Sought: a crystal among 12 crystals that contain oxygen whose minimum direct gap is 1.0 eV, within 0.2 eV. The minimum direct gap is obtained with PBE+D3(BJ) in Quantum ESPRESSO 7.5, for one candidate at a time. The formation energy of each candidate, known from earlier calculations, is listed in the following table.

```
candidate  structure  formation energy (eV/atom)
MgSn5O6         Pmm2                       -1.46
ZnSn3O4         Amm2                       -1.22
LiP2HO6          R32                       -1.53
Bi2SeO2         R-3m                       -0.77
Al2O3            R-3                       -2.99
Bi2SI2O        P-4m2                       -0.74
NaBiO2          P4mm                       -1.28
TlSbO2          P4mm                       -1.01
Tl4O3         P2_1/m                       -0.63
Al2O3            R3m                       -2.96
PbO             Pbcm                       -1.13
AlPO4          I-42m                       -2.31
```

Earlier results for crystals that contain oxygen show that those with a higher formation energy mostly have a smaller minimum direct gap. This was used to guide the choice of candidates. The first candidate is TlSbO2, and its minimum direct gap comes out as 1.6 eV. The last value lies above the target. Moving to a higher formation energy, Bi2SI2O (-0.74 eV/atom) is calculated, and 1.6 eV is obtained. A crystal with a higher formation energy is required, as the last value is too high. Tl4O3, whose formation energy is -0.63 eV/atom, yields 0.9 eV. The target 1.0 eV is thereby met, so this crystal was taken as the one looked for.